Finding the pressure at which Ba (bcc) reaches a target change in volume per atom

At what pressure is the change in volume per atom of Ba (bcc) -29.1 %, to within 1.0 %? We find out with PBEsol calculations in VASP. Runs are possible only at 1.5, 3, 4.5 and 6 GPa.

A run at 1.5 GPa opens the search with -12.3 %. The opening run takes an extreme setting. Its value comes out too high, so only the settings on one side stay in play. Next is 3 GPa, which gives -21.2 %. The last two runs, joined by a straight line, point to about 4.3 GPa. The next run, at 4.5 GPa, the nearest available setting, gives -28.6 %. This meets the target of -29.1 % within the tolerance, and the search stops.

Here are the runs, listed in the order in which they were carried out.

| pressure (GPa) | change in volume (%) |
|---|---|
| 1.5 | -12.3 |
| 3 | -21.2 |
| 4.5 | -28.6 |